This section asks what biaxial strain in its plane brings the mean nearest-neighbour distance of ZrSnTe4 (single layer) to 2.934 Å. A tolerance of 0.001 Å applies, and the calculations use PET-OMat-S in UPET 0.3.1. No settings other than 0, +0.8, +1.6 and +3.2 % can be run.

The first setting tried is 0 %. It gives 2.927 Å. So far the value is too low. The relevant fact is that stretching a crystal usually moves its atoms apart. Accordingly, +0.8 % is tried next. Its result is 2.931 Å. A linear estimate based on the two most recent runs gives about +1.40 %. The nearest setting available is +1.6 %, and the result there is 2.936 Å. No available setting meets the target of 2.934 Å. The results for +0.8 % and +1.6 % lie on either side of it. +1.6 % comes closest, at 2.936 Å. Linear interpolation places the target near +1.28 %.